Using Quantum ESPRESSO and PBE, a series of runs was performed on Al2Ni (Immm) to locate the thickness of a film with (001) faces at which its mean nearest-neighbour distance equals 2.571 Å within 0.003 Å. The setting may take the values 4, 8, 12 and 16 Å and no others.

A first calculation at 4 Å gives a value of 2.616 Å. With the first run at the outermost setting and its value too high, only settings on the opposite side are left to consider. The next run, at 8 Å, gives 2.570 Å. This result is close enough to the target, within the stated tolerance, and the search ends at this point.